Using r2SCAN in the unnamed plane-wave code, we search for the shear strain between [001] and [110] at which the mean nearest-neighbour distance of Al (fcc) equals 2.8123 Å within 0.0020 Å. Runs are possible only at 0, +1.12, +2.25 and +3.38 %.

We start at +3.38 % and obtain 2.7907 Å. Result of the first run: too low, at the end of the range of settings. The search therefore continues on the one remaining side, with +2.25 %, which gives 2.8019 Å.

A straight line through the last two runs reaches the target at about +1.2 %. The nearest available setting, +1.12 %, gives 2.8132 Å. That lies within tolerance of the target of 2.8123 Å. The search ends after three runs.